Runs with PBEsol in VASP 6.6.1 determine at which biaxial strain in the (001) plane the in-plane stress of TaCo3Ru3W (P4mm) equals -2.8 GPa, within 0.6 GPa. Our setup supports runs at -1.5, -0.75, +0.75 and +1.5 % only.

At +1.5 %, the first calculation yields 5.6 GPa. The current result is too high, and more stretching needs more tensile stress. The next run therefore uses +0.75 % and yields 2.9 GPa.

A straight line through the two latest results meets the target near -0.83 %, so the next run uses -0.75 % and returns -3.2 GPa. The result matches the target of -2.8 GPa within the tolerance, and the search stops after three runs.